Which of 14 crystals of space group Pm reaches an effective electron mass of 0.266 mₑ, within 0.020 mₑ? r2SCAN calculations in VASP 6.6.1 test one candidate at a time. The table lists the minimum direct gap of each candidate, as known from earlier calculations.

```json
[
  {"candidate": "Zr3SiGe2N8", "minimum direct gap (eV)": 2.43},
  {"candidate": "Cd2Ag4GeSnS8", "minimum direct gap (eV)": 0.89},
  {"candidate": "Zn3PbTe2Se2", "minimum direct gap (eV)": 1.44},
  {"candidate": "Mg3Cd3Te4S2", "minimum direct gap (eV)": 1.28},
  {"candidate": "ScIn3N4", "minimum direct gap (eV)": 1.04},
  {"candidate": "SiGe2Sn3N8", "minimum direct gap (eV)": 1.47},
  {"candidate": "Sc4GaIn3N8", "minimum direct gap (eV)": 1.66},
  {"candidate": "KNaH4N2", "minimum direct gap (eV)": 2.38},
  {"candidate": "Rb4ZnHgCl8", "minimum direct gap (eV)": 3.52},
  {"candidate": "Al2In2BiAs3", "minimum direct gap (eV)": 0.31},
  {"candidate": "B4PN3", "minimum direct gap (eV)": 1.92},
  {"candidate": "Zn3Cd3Te4S2", "minimum direct gap (eV)": 0.64},
  {"candidate": "Hf2SiPbO8", "minimum direct gap (eV)": 1.95},
  {"candidate": "Y3Al3Ga2N8", "minimum direct gap (eV)": 2.35}
]
```

Since a larger minimum direct gap has mostly meant a larger effective electron mass for crystals of space group Pm in earlier results, the next candidate is picked by its minimum direct gap. Zr3SiGe2N8 comes first. Its effective electron mass is 0.560 mₑ. The result is too high. Next comes Mg3Cd3Te4S2, whose minimum direct gap is smaller (1.28 eV). It gives 0.201 mₑ. The linear estimate from the last two results is a minimum direct gap of about 1.49 eV. The closest remaining candidate is SiGe2Sn3N8, at 1.47 eV: 0.212 mₑ. Since the result falls short of the target, the next candidate is chosen with a larger minimum direct gap. This is Sc4GaIn3N8, with a minimum direct gap of 1.66 eV, and its calculation yields 0.261 mₑ. This crystal is the one the search was looking for.